Tuning the volume per atom of Ba3Al2Si2 (Immm) by biaxial strain in the (010) plane

For Ba3Al2Si2 (Immm), the biaxial strain in the (010) plane is sought at which the volume per atom equals 30.785 Å³ to within 0.080 Å³. The runs are done with PET-OMAD-S in UPET 0.3.1. The available settings are limited to 0, +1, +2 and +3 %.

A first calculation at 0 % yields 30.214 Å³. So far the value was too low. The next setting, +2 %, lies on the side indicated by the fact that stretching a crystal usually gives it more volume. Its result was 30.968 Å³. A setting between 0 % and +2 %, +1 %, is tried next because the target lies there. It gives 30.588 Å³. Settings +1 % and +2 % are neighbours, and the target of 30.785 Å³ lies between their results. Neither result falls within the tolerance. The closest is +2 %, with 30.968 Å³. A linear interpolation between the two reaches the target at about +1.5 %.